Using r2SCAN in VASP 6.6.1, we look for the strain along [100] under uniaxial stress that brings the volume per atom of ZrTiCN (P4/mmm) to 11.588 Å³, within 0.020 Å³. The runs are restricted to -1.5, 0, +1.5 and +3 %. No other settings can be used.

At 0 %, the first value obtained is 11.394 Å³. The value so far is too low. Since stretching a crystal usually gives it more volume, the next run moves to +3 %, which gives 11.598 Å³. This is within tolerance. The answer is +3 %, where the value is 11.598 Å³, found after two runs.